Goal: find which of 10 crystals that contain gold comes to a mean nearest-neighbour distance of 2.747 Å, within 0.010 Å. I ran PET-OMat-S in UPET 0.3.1, one candidate after another.

The candidates, with their known mean atomic mass:

```
candidate   structure  mean atomic mass (u)
AuSbS2           R-3m                    96
InAuSb2           R3m                   139
CdAu2SnSe4      I-42m                   118
CuAu2Br2Cl       P3m1                   109
LaGaAu       P6_3/mmc                   135
Au3PdSn          P3m1                   163
V3Au            Pm-3n                    87
Au2Pd10SeS     I4/mmm                   112
NaAuO2           C2/m                    63
In2Au3          P-3m1                   164
```

In earlier results for crystals that contain gold, the mean nearest-neighbour distance is mostly larger when the mean atomic mass is higher. This trend guides the choice.

For V3Au, the first one I calculated, the mean nearest-neighbour distance is 2.508 Å. Since the result is below the target, I picked CdAu2SnSe4, with a higher mean atomic mass of 118 u. Its result is 2.635 Å. Drawing a straight line through the last two results points to a mean atomic mass near 145 u. I ran InAuSb2, with 139 u, and got 2.745 Å. This crystal fits the target within the tolerance, and I stopped the search after three runs.